For HfTa2SiC2 (P-3m1), we searched for the pressure yielding a lattice parameter a of 3.148 Å within 0.002 Å, with each run calculated at the vdW-DF-cx level in SIESTA. Runs can be carried out only at 0, 2.5, 5 and 10 GPa, with no intermediate settings.

At 0 GPa, the initial run returns 3.161 Å. So far the value is too high. It is known that pressure usually shortens the lattice parameters, and the search therefore continues with 5 GPa, for which we obtain 3.136 Å.

From a straight line through the last two points, the target should lie at roughly 2.6 GPa. The run at 2.5 GPa, the nearest setting available, yields 3.148 Å. This value is within the tolerance, so the search ends after three runs.